Finding the biaxial strain in the (010) plane that gives CdHgTeSe (Pmm2) a target mean nearest-neighbour distance

To find the biaxial strain in the (010) plane that brings the mean nearest-neighbour distance of CdHgTeSe (Pmm2) to 2.6624 Å (within 0.0020 Å), I ran a series of LDA calculations with CP2K 2026.2. For this one, runs can be done at -4.5, -3, -1.5 and 0 % and nowhere in between.

A first calculation at 0 % comes out at 2.6793 Å.
The value so far is too high. Since stretching a crystal usually moves its atoms apart, the next setting to try is -3 %, and that gives 2.6591 Å.
With the target bracketed by -3 % and 0 %, the next step is -1.5 %, which gives 2.6685 Å.
So the search finishes without a setting that works. The target 2.6624 Å lies between the values for the adjacent settings -3 % and -1.5 %, and neither is within tolerance. -3 % is the nearer of the two at 2.6591 Å. Drawing a straight line between them gives an estimate of about -2.5 %.